Which of 10 crystals that contain selenium has a density of 8.20 g/cm³, within 0.10 g/cm³? To find out, I calculated the density for one candidate at a time. I used LDA in CP2K.

For all candidates, the mean atomic mass is already available. The following table lists it.

| candidate | structure | mean atomic mass (u) |
|---|---|---|
| Ga6In2TeSe7 | P3m1 | 83.0 |
| Al3GaSe6 | Cm | 62.4 |
| Zn2CdHgSeS3 | Pm | 77.4 |
| HgSe | wurtzite | 139.8 |
| Si2SeS3 | Cm | 38.6 |
| NiSe | rock salt | 68.8 |
| SnPbSeS | P3m1 | 109.2 |
| MgCdSe2 | Cm | 73.7 |
| Cd2HgSeS2 | P3m1 | 94.8 |
| SbAsTe2Se | P2_1/m | 106.2 |

The choice of candidate follows earlier results. For crystals that contain selenium, the mean atomic mass and the density mostly rise together. The search begins with Si2SeS3. Its density is 2.71 g/cm³. This result is too low. So the next candidate should have a higher mean atomic mass. I chose HgSe, with a mean atomic mass of 139.8 u. It gives 8.24 g/cm³. The search ends with HgSe. Its value of 8.24 g/cm³ meets the target.